For Si5Ge (I-4m2), the pressure is sought at which the lattice parameter c equals 16.316 Å to within 0.010 Å. Each run uses Tersoff in LAMMPS. Calculations are available only at 0, 1, 2 and 4 GPa.

At 0 GPa, the first run yields 16.375 Å.

So far the value is too high. The next setting, 1 GPa, is chosen on the side indicated by the fact that pressure usually shortens the lattice parameters, and it gives 16.318 Å.

The result lies within the tolerance, so the search stops here.